Our goal is a crystal with a Young's modulus of 15 GPa, within 3 GPa, among 9 crystals with the hcp structure. With PET-MAD-S 1.6 in UPET, we calculate one candidate at a time until we find one. The following table shows the mean nearest-neighbour distance for each candidate, as obtained in earlier calculations.

| candidate | mean nearest-neighbour distance (Å) |
|---|---|
| Cu | 2.53 |
| Lu | 3.40 |
| Pd | 2.75 |
| Ti | 2.89 |
| Hf | 3.14 |
| Pb | 3.51 |
| Mg | 3.17 |
| Ir | 2.73 |
| Zr | 3.20 |

Among crystals with the hcp structure, earlier results show that the Young's modulus is mostly lower when the mean nearest-neighbour distance is larger, which gives us a sensible order in which to test the candidates.

Our first choice is Zr. Its Young's modulus is 85 GPa. The result lies above the target. Following the rule of thumb, we pick a crystal whose mean nearest-neighbour distance is larger, namely Lu (3.40 Å), and obtain 52 GPa. Because the value is above the target, we look for a larger mean nearest-neighbour distance and take Pb (3.51 Å). Its result is 16 GPa. That makes this crystal the one sought, and no further candidates need to be checked.